### Adjusting the biaxial strain in the (0001) plane to set the minimum direct gap of In2AsP (P3m1)

To find the biaxial strain in the (0001) plane for which the minimum direct gap of In2AsP (P3m1) equals 0.487 eV within 0.006 eV, we run a series of r2SCAN calculations in VASP. Runs can be carried out at -1, 0, +1 and +2 % but not in between or beyond these settings.

The first run, at 0 %, gives 0.530 eV. Since the result is too high and the direction is not yet known, a second run at -1 % is needed. It yields 0.554 eV.

A linear estimate through the two most recent results points to about +1.8 %. At +2 %, the nearest setting available, we get 0.436 eV. From a linear estimate based on the last two runs, the target lies at about +0.7 %. Running at +1 %, the nearest available setting, yields 0.490 eV. That is within the tolerance, so the search stops here.